### Finding the strain along [11-20] under uniaxial stress that gives Ga4TeSe3 (P3m1) a chosen density

Our question: at what strain along [11-20] under uniaxial stress does the density of Ga4TeSe3 (P3m1) reach 5.101 g/cm³, within 0.006 g/cm³? We answer it with PBE+D3(BJ) calculations in GPAW 26.7.0. The answer must come from the settings we can actually run. Those are -2.4, -1.2, 0, +1.2 and +2.4 %, and only those.

We start at 0 %. The result is 5.145 g/cm³. Physics tells us that stretching a crystal usually lowers its density. The value is too high, so we step to +1.2 %. The result is 5.112 g/cm³. Right direction, too small a step. We continue to +2.4 %. There the value is 5.081 g/cm³. Here we must stop. The results for +1.2 % and +2.4 % bracket the target of 5.101 g/cm³. Yet both miss the tolerance, and there is no setting between them. We report +1.2 % as the closest, with 5.112 g/cm³. Linear interpolation puts the target near +1.6 %.

All runs are collected in the following table. They appear in the order in which they were done.

\begin{tabular}{lr}
\hline
strain (\%) & density (g/cm³) \\
\hline
0 & 5.145 \\
1.2 & 5.112 \\
2.4 & 5.081 \\
\hline
\end{tabular}